Calculations with PET-MAD-S 1.6 in UPET locate the share of F replaced by Cl at which the volume per atom of Cs2PtF6 (Fm-3m) comes to 30.61 Å³, accepting a deviation of 0.50 Å³. We compute this quantity only at 0, 16.7, 50, 83.3 and 100 %.

Starting at 0 %, we obtain a value of 20.41 Å³. Because the first run sits at an extreme setting and its value falls short of the target, every remaining candidate lies on one side. The next run uses 50 % and yields 26.01 Å³. The straight line through the two most recent points crosses the target at roughly 91 %. Running at 83.3 %, as close as the settings allow, gives 29.48 Å³. Drawing a straight line through the two latest results places the target at about 94 %. At the nearest setting, 100 %, we find 30.68 Å³. The result meets the tolerance, and no further runs are needed.

The runs appear below in the sequence in which we performed them.

```
share replaced (%)  volume per atom (Å³)
0                                  20.41
50                                 26.01
83.3                               29.48
100                                30.68
```